Which of 9 crystals of space group I4/mmm that contain silver has an elastic constant C13 of 127.74 GPa, within 3.00 GPa? Candidates are calculated one at a time with PET-OMat-S using UPET.

The table below lists the formation energy of each candidate. These values come from earlier calculations.

| candidate | formation energy (eV/atom) |
|---|---|
| AgSn3 | 0.0459 |
| Co2Ag | 0.2686 |
| BaAg2Se2 | −0.8618 |
| NiAgRh2 | 0.2708 |
| CuAg3 | 0.0744 |
| Co2NiAg | 0.3224 |
| YAg2B2C | −0.0626 |
| Ti2AlAg | −0.1702 |
| Ag5Pd3 | −0.0669 |

For crystals of space group I4/mmm that contain silver, earlier data link formation energy and elastic constant C13. A higher formation energy mostly comes with a higher elastic constant C13. The search follows this link. The first crystal tried is AgSn3, with an elastic constant C13 of 52.01 GPa. The last result is too low. A higher formation energy should help, so Co2NiAg (0.3224 eV/atom) is calculated. It gives 126.99 GPa. This crystal is the one that was searched for.